# The share of Te replaced by Se at which SnTe (rock salt) reaches a target volume per atom

The task: find the share of Te replaced by Se at which SnTe (rock salt) has a volume per atom of 28.128 Å³, to within 0.200 Å³. We compute with PBEsol in VASP. The set of possible settings consists of 0, 25, 50, 75 and 100 % and nothing in between.

At 25 %, the first calculation yields 29.828 Å³. The value is too high. A single run cannot show the direction, so a second run at 50 % follows and gives 28.678 Å³.

The value approaches the target without reaching it, so we run at 75 %. The result is 27.459 Å³. No available setting meets the tolerance. The neighbours 50 % and 75 % bracket the target 28.128 Å³, and 50 % comes closest with 28.678 Å³. Linear interpolation between them puts the target at about 61 %.